This search looks for the pressure that gives Nb (bcc) a lattice parameter a of 3.28 Å, to within 0.01 Å. Each run is an EAM calculation in LAMMPS. Runs can be made at 0, 5, 10, 15 and 20 GPa only.

The first run is made at 15 GPa. The result is 3.22 Å. The last result was too low. In general, pressure usually shortens the lattice parameters. This led to 5 GPa as the next setting, with a result of 3.28 Å. The value is within the tolerance of the target, so the search stopped.